The task: find, among 11 crystals that contain aluminium, a crystal whose formation energy is -0.5237 eV/atom within 0.0700 eV/atom. We run PET-OMAD-S+D3(BJ) in UPET, one candidate at a time.

The table shows the volume per atom of every candidate, taken from earlier calculations.

```
candidate,volume per atom (Å³)
Y2Sc3Al2N7 (R3m),10.9
AlGa3B4P4N4 (P-6m2),14.0
Al5InP6 (Cm),20.7
Al4C3 (R-3m),11.2
Y2ScAlN4 (Cm),12.0
AlP (zinc blende),20.0
YAl2GaN4 (P-42m),12.2
AlGa2As3 (Imm2),22.1
Al2Ga3InN6 (Cm),11.5
Al2In2Sb3As (Cmm2),29.1
Al5AsP4 (I-4),20.4
```

In earlier results for crystals that contain aluminium, the formation energy was mostly higher where the volume per atom was larger. This tells us which candidate to try next.

1. We start with YAl2GaN4: -1.1900 eV/atom.
2. Since that is too low, we choose AlP, with a larger volume per atom of 20.0 Å³, and obtain -0.5116 eV/atom.

This is the crystal we were after, found after two runs.